Among 13 films with (111) faces, we looked for a crystal with a surface energy of 1.8 J/m², within 0.1 J/m². Each candidate was calculated separately with PBE in Quantum ESPRESSO.

The mean nearest-neighbour distance of each candidate was already known from earlier calculations and is listed below.

| candidate | crystal structure | film | mean nearest-neighbour distance (Å) |
|---|---|---|---|
| BaCl2(111) | fluorite | 12.8 Å | 3.183 |
| Ta(111) | bcc | 6.7 Å | 2.702 |
| Sn(111) | fcc | 11.2 Å | 3.332 |
| Pt(111) | fcc | 20.6 Å | 2.799 |
| Mg2Pb(111) | antifluorite | 12.0 Å | 2.935 |
| PdPt3(111) | Cu3Au type | 6.9 Å | 2.781 |
| Cs2PbCl6(111) | Fm-3m | 12.5 Å | 2.830 |
| Cu3Pd(111) | Cu3Au type | 6.4 Å | 2.591 |
| GaFe3(111) | Cu3Au type | 4.2 Å | 2.457 |
| CoSi2(111) | fluorite | 6.2 Å | 2.296 |
| Al(111) | fcc | 14.0 Å | 2.853 |
| LiCd(111) | Fd-3m | 11.6 Å | 2.839 |
| Cs2SnI6(111) | Fm-3m | 20.9 Å | 3.189 |

Previous results for films with (111) faces pointed to a lower surface energy in those with a larger mean nearest-neighbour distance, and this served as the guide for the search. The first candidate was Al(111), whose surface energy came out at 0.8 J/m². That was too low, so a crystal with a smaller mean nearest-neighbour distance came next: GaFe3(111), whose mean nearest-neighbour distance was 2.457 Å. It gave 1.8 J/m². This was the crystal in question, found after two runs.